## Screening crystals of space group R-3 for a target volume per atom

Which of 16 crystals of space group R-3 has a volume per atom of 13.21 Å³, within 0.50 Å³? I calculate the volume per atom with PBE in VASP 6.6.1, one candidate at a time.

The mean atomic mass of all candidates is known beforehand. It is given in the following table.

| candidate | mean atomic mass (u) |
|---|---|
| La2CuSnO6 | 56 |
| Sr2Hf7O16 | 67 |
| AlFeBi2O6 | 60 |
| La2BeSnO6 | 50 |
| Sc4Zr3O12 | 34 |
| LiMnF3 | 24 |
| MoTe3O12 | 42 |
| Ge | 73 |
| CaLi3MnN3 | 20 |
| Al7Fe6Au13 | 119 |
| Ni6Pd14Bi6Sb | 119 |
| Y6TeO12 | 45 |
| ZnSnCl6 | 50 |
| W3MoO12 | 52 |
| Li8VO6 | 13 |
| Li8HfO6 | 22 |

Among crystals of space group R-3, a higher mean atomic mass has mostly gone with a larger volume per atom in earlier results, and this guides my choice. First I calculate Ni6Pd14Bi6Sb and get 16.99 Å³. That is too high, so I take a crystal with a lower mean atomic mass next: Ge, whose mean atomic mass is 73 u. It gives 21.58 Å³. With Ge the result went the wrong way, which shows that the mean atomic mass is not the only factor. I carry on. Since the value was above the target, Li8VO6 was tried next, with a lower mean atomic mass of 13 u. The result was 8.30 Å³. From the last two results, a linear estimate puts the target at a mean atomic mass of about 35 u. Among the remaining crystals, Sc4Zr3O12 is closest with 34 u. It gives 12.30 Å³. Drawing a straight line through the last two points, I expect the target near a mean atomic mass of 39 u. I take MoTe3O12, at 42 u the nearest one left, and get 12.75 Å³. The result lies within the tolerance, so this crystal is the one sought.